**Finding the pressure that gives Cs2LiLaCl6 (Fm-3m) a set band gap**

At which pressure does the band gap of Cs2LiLaCl6 (Fm-3m) come to 5.25 eV, within 0.02 eV? We find out with rSCAN in GPAW 26.7.0. PBE provides the relaxed structures. The calculations here start from them. We restrict the search to the settings we can compute, which are 0, 1, 2, 3 and 4 GPa.

Run one uses 3 GPa and yields 5.39 eV. Too high. To find the direction we need a second point. At 4 GPa the result is 5.46 eV.

We draw a straight line through the last two results. It hits the target near 1.0 GPa. We run at 1 GPa, the closest setting, and get 5.24 eV. We are within the tolerance now, and the search stops after three runs.

For reference, the table collects all runs in order.

<table>
<tr><th>pressure (GPa)</th><th>band gap (eV)</th></tr>
<tr><td>3</td><td>5.39</td></tr>
<tr><td>4</td><td>5.46</td></tr>
<tr><td>1</td><td>5.24</td></tr>
</table>